Finding a crystal with a wanted minimum direct gap among crystals that contain sulfur

Among 10 crystals that contain sulfur, I looked for one with a minimum direct gap of 3.113 eV, within 0.100 eV, calculating the minimum direct gap with HSE06@PBE in GPAW 26.7.0 for one candidate at a time. The crystal structures had been relaxed beforehand with r2SCAN.

The table below lists the mean atomic mass of each candidate, which was known beforehand:

| candidate | mean atomic mass (u) |
|---|---|
| Cd3HgSe2S2 (Cm) | 95.0 |
| CdZnS2 (Ima2) | 60.5 |
| Zn3SeS2 (Cm) | 56.5 |
| Mg3CdTe2S2 (Cmm2) | 63.1 |
| Li2S (antifluorite) | 15.3 |
| KInP2S7 (C2) | 40.0 |
| CaSO4 (Cmcm) | 22.7 |
| Mg3Cd3SeS5 (P3m1) | 54.1 |
| KPt2S3 (R-3m) | 87.6 |
| LuAlGa2S6 (R3) | 53.4 |

Earlier results for crystals that contain sulfur show that those with a higher mean atomic mass mostly have a smaller minimum direct gap. I used this to guide the choice of candidates. For LuAlGa2S6, the first candidate, the result was 2.017 eV. The result being too low, the next candidate was KInP2S7, which has a lower mean atomic mass (40.0 u). It gave 3.140 eV. This crystal is therefore the one sought, found after two runs.